### The electron affinity of films that contain gallium: a screening

This search goes through 9 films that contain gallium to find an electron affinity of 3.474 eV, within 0.020 eV. We calculate the electron affinity with PBEsol in SIESTA for one crystal at a time. We use crystal structures that r2SCAN relaxed beforehand.

We know the band gap of each candidate from earlier calculations, and the table shows these values.

```
candidate	crystal structure	film	band gap (eV)
GaIn4As5(11-20)	R3m	8.5 Å	1.0
Ga2InSb3(010)	Imm2	13.5 Å	0.6
Ga3AlAs4(11-20)	P3m1	10.0 Å	1.4
AlGa2N3(100)	Cmc2_1	14.2 Å	2.4
ScAl2GaO6(10-10)	P-3m1	8.2 Å	2.5
AlGaInAs3(11-20)	P3m1	8.3 Å	1.2
Al2Ga3Sb5(100)	Imm2	8.7 Å	0.7
Al3GaBiAs3(11-20)	R3m	4.1 Å	1.7
ScGaN2(11-20)	P3m1	10.1 Å	2.0
```

Earlier results for films that contain gallium guide the search. In these crystals, the electron affinity is mostly smaller when the band gap is larger. The search starts with Ga3AlAs4(11-20), whose electron affinity comes out as 3.800 eV. A larger band gap should bring the value down, so we try Al3GaBiAs3(11-20) (1.7 eV) and find 3.466 eV. This value meets the target of 3.474 eV, so the search has found its crystal.